Volume per atom of SiC (R3m) as a function of biaxial strain in the (0001) plane

Question: at which biaxial strain in the (0001) plane does the volume per atom of SiC (R3m) reach 10.120 Å³, within 0.010 Å³? We answer this with Vashishta calculations in LAMMPS. Runs are only possible at -1.5, -1, -0.5 and 0 %.

Starting point: 0 %. This gives 10.321 Å³. So far the result is too high. From physics, stretching a crystal usually gives it more volume. The next setting is chosen on the side this points to. −0.5 % gives 10.252 Å³. From a linear estimate, the target lies at about −1.46 %. We pick −1.5 %, the nearest available setting, and get 10.115 Å³. That is within the tolerance of the target. The search ends here.